Among 11 crystals of three elements, a crystal with a longitudinal speed of sound of 2.6 km/s, within 0.2 km/s, is sought. Each longitudinal speed of sound comes from a MACE-MPA-0 calculation in MACE 0.3.16, done one candidate after another.

For every candidate, the mean atomic mass is known in advance:

| candidate | structure | mean atomic mass (u) |
|---|---|---|
| FeCo2Ni | Cmmm | 58.1 |
| Nb2Co3Ag | R-3m | 78.4 |
| AgInTe2 | R3m | 119.5 |
| Zr3Nb2O10 | C2/m | 41.3 |
| MnCoSb | I-4m2 | 78.5 |
| MnRu2Sn | Heusler | 93.9 |
| Hf2Ta3C5 | I4/mmm | 96.0 |
| GaSbSe3 | Cc | 85.7 |
| ScNbO4 | P2/c | 33.6 |
| Sc5In2N7 | R-3m | 39.5 |
| TaNbRe2 | C2/m | 161.6 |

Among crystals of three elements, a higher mean atomic mass has mostly gone with a lower longitudinal speed of sound in earlier results. The search uses this as a guide. Nb2Co3Ag is the first candidate. Its longitudinal speed of sound is 5.2 km/s. Since the result is too high, AgInTe2 is chosen for its higher mean atomic mass (119.5 u). It gives 2.8 km/s. This is within the tolerance of the target, so this crystal is the one sought.